# Target maximum lasting d-shell moment within crystals that contain carbon

Using PBEsol+DMFT in w2dynamics, candidates from 15 crystals that contain carbon are calculated in turn to find a maximum lasting d-shell moment of 0.08 μB, within 0.01 μB. Structures were relaxed beforehand with r2SCAN. The DMFT results are for the paramagnetic state at 600 K.

Earlier calculations give the maximum instantaneous d-shell moment of every candidate:

| candidate | max. instantaneous moment of a d shell (μB) |
|---|---|
| TiW2CN2 (Cm) | 1.45 |
| HfTaMoC3 (Imm2) | 1.74 |
| Ti3GaC2 (P6_3/mmc) | 1.53 |
| V2GeC (C2/m) | 1.81 |
| VMoC (P2/m) | 1.78 |
| Ti4CN2 (I-4m2) | 1.55 |
| NbWSi2C4 (P3m1) | 1.63 |
| Nb2GaC (R3m) | 1.69 |
| V2AlC (R-3m) | 1.80 |
| Nb2WCN2 (Amm2) | 1.60 |
| Nb3CN2 (Amm2) | 1.63 |
| TaNbCN (R3m) | 1.64 |
| TiC (WC type) | 1.51 |
| Zn2Ni6C (Fm-3m) | 1.00 |
| HfNbWC3 (P3m1) | 1.65 |

Guide for the choice: in earlier results for crystals that contain carbon, maximum instantaneous d-shell moment and maximum lasting d-shell moment mostly rise together, a larger maximum instantaneous d-shell moment with a larger maximum lasting d-shell moment.

A first calculation for TaNbCN gives 0.05 μB.

To raise the result, the next crystal has a larger maximum instantaneous d-shell moment: HfTaMoC3, at 1.74 μB. Its calculation gives 0.12 μB.

Linear estimate from the last two results: a maximum instantaneous d-shell moment of about 1.68 μB. Next is Nb2GaC (1.69 μB), the closest left, with 0.07 μB.

The search ends here, with this crystal as the answer.